We seek the thickness of a hydrogen-capped film with (11-20) faces at which SiC (wurtzite) has a band gap of 2.70 eV, to within 0.04 eV. The answer comes from PBEsol calculations run in GPAW. No settings other than 4.6, 6.2, 7.7 and 9.2 Å can be run.

The first setting tried is 6.2 Å. It gives 3.25 eV. The value so far exceeds the target. To find the direction, a second run is made at 9.2 Å, which gives 2.68 eV. This lies within the tolerance of the target, and the search ends.